Finding a target effective electron mass among crystals that contain mercury

Calculations with LDA in SIESTA are used to identify which of 11 crystals that contain mercury has an effective electron mass of 0.344 mₑ, to within 0.010 mₑ. They are done one candidate at a time.

The following table gives the band gap of the candidates, as obtained in earlier calculations.

| candidate | structure | band gap (eV) |
|---|---|---|
| MgZn3HgS5 | R3m | 1.067 |
| Mg3HgO4 | Cm | 0.661 |
| Zn5HgTe6 | Pm | 0.778 |
| Cd2HgF6 | Immm | 2.058 |
| Cd2HgF6 | C2/m | 2.145 |
| MgHg2S3 | Pmn2_1 | 0.379 |
| ZnHgS2 | P6_3mc | 0.478 |
| ZnCd2HgS4 | Pc | 0.822 |
| Mg5HgTe3S3 | P3m1 | 0.421 |
| Al2HgTe4 | I-4 | 1.176 |
| MgHgTeSe | R3m | 0.338 |

In earlier results for crystals that contain mercury, the band gap and the effective electron mass mostly rise together: a larger band gap goes with a larger effective electron mass. This is used to select the next candidate.

1. Starting with Mg5HgTe3S3, the effective electron mass is found to be 0.166 mₑ.
2. The result falls short of the target. The next candidate therefore has a larger band gap: Al2HgTe4 (1.176 eV), which gives 0.252 mₑ.
3. A straight line through the last two results puts the target at a band gap of about 1.984 eV. Of the remaining candidates, Cd2HgF6 (Immm) comes nearest (2.058 eV), and it gives 0.340 mₑ.

With this value the target of 0.344 mₑ is met within the tolerance, and this crystal is taken as the one sought.